Search among 11 crystals of space group Pmn2_1 for one with a density of 10.78 g/cm³, with a tolerance of 0.30 g/cm³. The density of each candidate is calculated in turn, with PET-OMat-S in UPET.

Known mean atomic mass for all candidates:

| candidate | mean atomic mass (u) |
|---|---|
| NiPtGe2 | 99.76 |
| PtIrSi2 | 110.87 |
| YVAs4 | 73.26 |
| ZrNiSiGe | 62.66 |
| HfGeO4 | 52.52 |
| ZrTiN | 51.03 |
| CoPtSiGe | 88.68 |
| Co2NiCuPt2 | 105.04 |
| NiRuGe2 | 76.26 |
| Al2AsP | 39.96 |
| MoSnO5 | 42.09 |

Previous data on crystals of space group Pmn2_1 link a higher mean atomic mass to a higher density in most cases, and that steers which candidate comes next.

A first calculation on NiRuGe2 returns 8.76 g/cm³.

Below target, so the next pick is CoPtSiGe, whose mean atomic mass, 88.68 u, is higher. Result: 10.25 g/cm³.

The linear estimate from the last two results is a mean atomic mass of about 93.10 u. Of the crystals left, NiPtGe2, at 99.76 u, is nearest, and it gives 10.71 g/cm³.

This is the crystal we were looking for, so the search stops here.